I want to find, among 10 crystals that contain mercury, one with a Young's modulus of 34.56 GPa, within 0.50 GPa. I compute the candidates one after another with optB88-vdW in SIESTA.

The table below lists the mean nearest-neighbour distance of each candidate, taken from earlier calculations.

```
candidate                   mean nearest-neighbour distance (Å)
HgF2 (fluorite)                                          2.4303
RbHgBr3 (cubic perovskite)                               3.0231
HgTe (NiAs type)                                         3.0859
KHgCl3 (cubic perovskite)                                2.8835
HgTe (wurtzite)                                          2.8724
Cd3HgSeS3 (P3m1)                                         2.5904
CdHgS2 (P3m1)                                            2.5856
HgTe (zinc blende)                                       2.8352
HgTe (P3_121)                                            2.8162
HgCl2 (R-3m)                                             2.7342
```

For crystals that contain mercury, earlier results show the mean nearest-neighbour distance and the Young's modulus mostly moving in opposite directions: a larger mean nearest-neighbour distance, a lower Young's modulus. I choose the candidates with this in mind.

1. My first calculation is for RbHgBr3. It gives 28.81 GPa.
2. Too low. The next candidate has a smaller mean nearest-neighbour distance: HgTe (zinc blende) (2.8352 Å). The result is 32.16 GPa.
3. A straight line through the last two results puts the target at a mean nearest-neighbour distance of about 2.7006 Å. Among the remaining candidates, HgCl2 comes nearest (2.7342 Å). It gives 24.94 GPa.
4. For HgCl2, the value went the wrong way, contrary to the rule of thumb, so the mean nearest-neighbour distance does not decide everything. I go on. Since the result falls short of the target, I choose HgF2, with a smaller mean nearest-neighbour distance of 2.4303 Å. It yields 34.64 GPa.

That matches the target of 34.56 GPa within the tolerance, and I stop after four runs.